# Identifying crystals that contain mercury with a target Fermi velocity

This study searches 9 crystals that contain mercury for a Fermi velocity of 7.9 ×10⁵ m/s within 0.1 ×10⁵ m/s. Each candidate is evaluated in turn with LAK as implemented in VASP. Structural relaxation was carried out beforehand at the r2SCAN level. The table below lists the previously known mean atomic mass of each candidate.

| candidate | structure | mean atomic mass (u) |
|---|---|---|
| Hg2SeS | R-3m | 128.1 |
| NaHgBr2 | R-3m | 95.8 |
| HgSnTeS | P4/mmm | 119.7 |
| Hg2Pt | P4/mmm | 198.8 |
| HgPbTe2 | R-3m | 165.7 |
| Hg2Pd | P4/mmm | 169.2 |
| NiHg2 | P4/mmm | 153.3 |
| GaHgRe2 | P4/mmm | 160.7 |
| HgCdSe2 | P4/mmm | 117.7 |

For crystals that contain mercury, earlier data suggest that the Fermi velocity is mostly higher where the mean atomic mass is higher, which is used to direct the search. The first candidate, Hg2Pt, gives a Fermi velocity of 9.9 ×10⁵ m/s. The result is above the target, so Hg2Pd, with a lower mean atomic mass of 169.2 u, is calculated next and gives 7.9 ×10⁵ m/s. The result agrees with 7.9 ×10⁵ m/s within the tolerance, so this crystal is the one sought.